**Tuning the phonon-limited electron mobility at 300 K of Li2Te (antifluorite) through the strain along [111] under uniaxial stress**

In this example we search for a value of the strain along [111] under uniaxial stress. At that value, the phonon-limited electron mobility at 300 K of Li2Te (antifluorite) should be 126.1 cm²/(V s), give or take 0.4 cm²/(V s). We use PBEsol in Quantum ESPRESSO 7.5 for every run. Mobilities combine HSE06 bands (VASP) with GGA electron–phonon couplings (Quantum ESPRESSO). Keep in mind that only a few settings are available. They are -1.2, 0, +1.2 and +2.4 %.

First we try 0 %. We obtain 125.0 cm²/(V s). The target is higher than this. With only one run, the direction is unknown. So we also calculate at +2.4 %, which yields 114.3 cm²/(V s). This step made things worse. We try the opposite side instead, at -1.2 %. There we obtain 126.9 cm²/(V s). Between -1.2 % and 0 % there are no more settings to try. The target of 126.1 cm²/(V s) sits between their two results. Both results fall outside the tolerance. We report -1.2 % as the closest, with 126.9 cm²/(V s). A straight line through both results meets the target near -0.7 %.